## A target electronic permittivity among crystals that contain tantalum

We search 12 crystals that contain tantalum for an electronic permittivity of 4.940, with a tolerance of 0.070. Candidates are calculated one by one using PBEsol in VASP 6.6.1.

The table below lists the band gap of each candidate from earlier calculations.

```
candidate	structure	band gap (eV)
YTaGe2O8	I-4	3.39
K2TaNbO6	P4mm	1.78
TaPbSbO6	F-43m	2.78
ScTaPb2O6	Amm2	2.73
SrCaTaGaO6	I-4	4.24
TaIrGe	half-Heusler	0.91
Ba2TaBiO6	C2/m	2.38
RbLiTa2O6	Fm-3m	2.13
TaTl3O4	I-43m	2.45
YTaO4	I-4m2	2.53
LuYTa2O8	P2	3.98
YScTa2O8	P2	4.13
```

Within crystals that contain tantalum, earlier results show that the electronic permittivity is mostly lower when the band gap is larger. Candidates are chosen with this in mind.

The search begins with K2TaNbO6, which gives 5.737.

We need a lower value and therefore a larger band gap. The next candidate, RbLiTa2O6 (2.13 eV), yields 5.553.

Drawing a straight line through the last two results gives a band gap of about 3.30 eV for the target. Next, then, is YTaGe2O8 (3.39 eV), with 4.959.

The search ends with this crystal, which meets the target after three runs.